The aim is to identify which of 9 crystals that contain titanium has a density of 8.23 g/cm³, within 0.30 g/cm³. The density is calculated for one candidate at a time, using PBEsol in GPAW.

The mean atomic mass is already known for each candidate and is listed in the following table.

```
candidate    structure  mean atomic mass (u)
TiWSi2Ge2         P4mm                  72.2
TiF3         ReO3 type                  26.2
TiMoC            I-4m2                  51.9
LuTiRu2        Heusler                 106.2
Ti3TaSi8          Pmm2                  45.8
RbTi2PCl6       P4/mmm                  42.5
ZrTi3Si2Ge2       Pmm2                  54.5
Hf4TiC5           Immm                  82.2
TiSi3Ge4         P-43m                  52.8
```

Earlier results for crystals that contain titanium show that those with a higher mean atomic mass mostly have a higher density. This relation is used to guide the choice of candidates. The first calculation is carried out for LuTiRu2 and yields a density of 11.14 g/cm³. This is too high, so a crystal with a lower mean atomic mass is chosen next: TiWSi2Ge2, with a mean atomic mass of 72.2 u. It gives 8.31 g/cm³. This crystal meets the criterion, and no further candidates need to be examined.